Our target is a band gap of 1.90 eV, within 0.07 eV, among 9 crystals of space group R-3m that contain fluorine. Candidates are calculated one at a time with rev-vdW-DF2 in VASP.

The following table collects the formation energy for each candidate, as obtained in earlier calculations.

```
candidate  formation energy (eV/atom)
GeSnI2F2                       -1.273
Na2Co3F8                       -2.102
GePbI2F2                       -1.309
CdSnF4                         -2.292
BaGeI2F2                       -1.734
Li2Ni3F8                       -2.128
Li2Mg3F8                       -3.449
Co3Ag2F8                       -1.497
SrGeI2F2                       -1.802
```

In earlier results for crystals of space group R-3m that contain fluorine, candidates with a higher formation energy mostly had a smaller band gap, so we let the formation energy steer the search. Calculating Na2Co3F8 first, we find a band gap of 0.28 eV. To bring the result up, we pick a crystal with a lower formation energy, namely CdSnF4 (-2.292 eV/atom), and obtain 2.13 eV. A linear estimate from the two latest results points to a formation energy around -2.268 eV/atom, and Li2Ni3F8 (-2.128 eV/atom) is the nearest candidate still left. It gives 1.47 eV. None of the candidates left untried has a formation energy between -2.292 eV/atom and -2.128 eV/atom, which is where the results and the search rule place the crystal we want. We therefore close the search without a match. Of all the crystals computed, CdSnF4 came nearest, at 2.13 eV.